At which pressure does CuAuHg2Si2 (F222) have a mean nearest-neighbour distance of 2.62 Å? A deviation of up to 0.01 Å is accepted. The search uses SevenNet-l3i5 calculations run in SevenNet. The set of accessible settings is limited to 0, 5, 10 and 15 GPa.

The search starts at 0 GPa. The result is 2.70 Å. The current value is too high. It is known that pressure usually brings the atoms closer together. The next setting is chosen on that basis. The run uses 5 GPa. It gives 2.66 Å. A linear estimate from the last two runs gives about 10.0 GPa. The closest setting available is 10 GPa. The run there gives 2.62 Å. This lies within the tolerance. The search ends after three runs.